**Reaching a wanted lattice parameter b in HfTi3O8 (Amm2) by adjusting the share of O replaced by F**

For HfTi3O8 (Amm2), we look for the share of O replaced by F that brings the lattice parameter b to 6.29 Å, allowing a deviation of 0.01 Å, and we do so by running PBEsol calculations in the unnamed plane-wave code. In answering this, we are restricted to the settings at which a run can be made, namely 0, 3.12, 6.25 and 12.5 %.

We begin at 12.5 %, where the calculation yields 6.40 Å. A value that is too high at an end of the range tells us which way to go, since settings exist on one side only. The next step is 3.12 %, and this run gives 6.28 Å. At 3.12 % we have 6.28 Å, close enough to 6.29 Å, and the search is complete after two runs. By interpolation between the runs, we can place the exact value of 6.29 Å at roughly 3.90 %.